I looked for a crystal among 10 crystals that contain arsenic with a minimum direct gap of 0.6 eV, give or take 0.1 eV. Each candidate was calculated in turn with HSE06 in VASP. Structure relaxation was done earlier with PBEsol, and I kept those structures here.

For each candidate the mean atomic mass is already known and given here.

| candidate | structure | mean atomic mass (u) |
|---|---|---|
| Ga4InAs5 | I-4 | 77 |
| AlB2Sb2As | P3m1 | 61 |
| In5AsP4 | I-4 | 77 |
| GaIn2As3 | I-4m2 | 87 |
| Ga4SbAs3 | I-42m | 78 |
| Ga2InAs3 | I-4m2 | 80 |
| SiGeAs2O | Cc | 53 |
| TaPb2AsO6 | Pmm2 | 77 |
| AlAs | zinc blende | 51 |
| Ga2BAs3 | P3m1 | 63 |

For crystals that contain arsenic, earlier results point to a pattern: a higher mean atomic mass usually comes with a smaller minimum direct gap. That is what I went by here.

The first candidate is SiGeAs2O, and its minimum direct gap comes out as 1.7 eV.

Too high. I moved to Ga4InAs5, whose mean atomic mass is higher at 77 u, and got 1.1 eV.

That is too high, so next is a crystal with a higher mean atomic mass: GaIn2As3, with 87 u. It gives 0.6 eV.

This is the crystal I was looking for, so the search ends here.